# Value of biaxial strain in the (001) plane giving a required density for TiSi3C4 (P-4m2)

At which biaxial strain in the (001) plane does the density of TiSi3C4 (P-4m2) reach 3.43 g/cm³, within 0.01 g/cm³? Calculations with r2SCAN in GPAW 26.7.0 answer this. The settings open to calculation are -2, -1, 0, +1 and +2 %, and no others.

Starting at 0 % gives 3.38 g/cm³.

The current value is too low. It is known that stretching a crystal usually lowers its density. The next setting is therefore −1 %, giving 3.42 g/cm³. This meets the target within the tolerance. The search ends after two runs.